At what strain along [001] under uniaxial stress does the density of CdTe (zinc blende) come to 5.723 g/cm³, within 0.005 g/cm³? I answered this with Stillinger-Weber calculations in LAMMPS 22 Jul 2025. The calculations were limited to the settings 0, +1.2, +2.4 and +3.6 %. Any answer therefore refers to one of these values rather than to a point in between.

A first run was made at 0 %, and the result is 5.788 g/cm³. It is known that stretching a crystal usually lowers its density. As the result up to this point was too high, this pointed towards +2.4 %, which gave 5.734 g/cm³.

The last step went the right way but not far enough, so the next run was further on, at +3.6 %. It gives 5.707 g/cm³. Although 5.723 g/cm³ falls between the results for the adjacent settings +2.4 % and +3.6 %, neither result is within the tolerance, so no suitable setting was found. The best available is +2.4 %, which gives 5.734 g/cm³. A linear estimate between the two places the target at about +2.9 %.